Using PBEsol in the unnamed plane-wave code, I search for the thickness of a film with (11-20) faces that gives HfVN2 (P-6m2) a mean nearest-neighbour distance of 1.9292 Å, with a tolerance of 0.0050 Å. Only the following settings can be used for a run: 4.4, 5.9, 7.3 and 8.8 Å.

My first run is at 8.8 Å and gives 2.0342 Å. Because the first run, at the end of the range, gave a value that was too high, I could only move in one direction. I chose 5.9 Å and obtained 1.9880 Å. The change helped but not enough. Going on to 4.4 Å, I get 1.9323 Å. That is within the tolerance, so the search stops here.